Worked problem: a target electron affinity among films that contain oxygen

From 9 films that contain oxygen, find one with an electron affinity of 4.715 eV, to within 0.100 eV. Candidates are calculated singly with LDA in Quantum ESPRESSO.

Known mean nearest-neighbour distances of the candidates, from earlier calculations, are listed below.

```
candidate      crystal structure                    film  mean nearest-neighbour distance (Å)
LaTaO4(001)               P2_1/c                  11.4 Å                                1.979
Si4SO7(110)                    –  12 Å, S at the surface                                1.634
Cu3AgO2(110)                Cmce                   8.7 Å                                1.878
ZnCdO2(11-20)                R3m                   6.6 Å                                1.932
Ga2O3(100)                  C2/m                   5.9 Å                                1.850
Mg3Cd2O5(110)                  –  8 Å, Cd at the surface                                1.965
V2O5(010)                   Pmmn                  11.6 Å                                1.687
MgZnO2(001)                    –  8 Å, Zn at the surface                                2.081
MgO(001)                       –  8 Å, Mg at the surface                                2.074
```

Among films that contain oxygen, a larger mean nearest-neighbour distance has mostly gone with a smaller electron affinity in earlier results, so the search uses this as a guide. Starting with Ga2O3(100), the result is 4.971 eV. Above the target: a larger mean nearest-neighbour distance is needed, and Cu3AgO2(110), at 1.878 Å, gives 5.543 eV. Contrary to expectation, the value for Cu3AgO2(110) lies further from the target. Clearly more than mean nearest-neighbour distance matters, so the search goes on. To bring the value down, Mg3Cd2O5(110) is taken next, since its mean nearest-neighbour distance is larger (1.965 Å). The result is 4.774 eV. Match found. The search is complete after three runs.